Calculations with MACE-MPA-0 in MACE 0.3.16 are used to find the pressure at which GeSnS2O2 (Cmmm) has a volume per atom of 14.91 Å³, within 0.10 Å³. Runs are possible only at the following settings: 0, 4, 8, 12 and 16 GPa.

The search is started at 0 GPa, where 16.27 Å³ is obtained. Because pressure lowers the volume per atom, and the value so far is too high, the search was moved to 4 GPa. A value of 15.47 Å³ was found. A straight-line estimate through the last two points gives about 6.8 GPa. The nearest available setting is 8 GPa, and it yields 14.87 Å³. The target of 14.91 Å³ is thereby met within the tolerance. No further runs are needed.

All runs are reported below in the sequence in which they were performed.

```
pressure (GPa)  volume per atom (Å³)
0                              16.27
4                              15.47
8                              14.87
```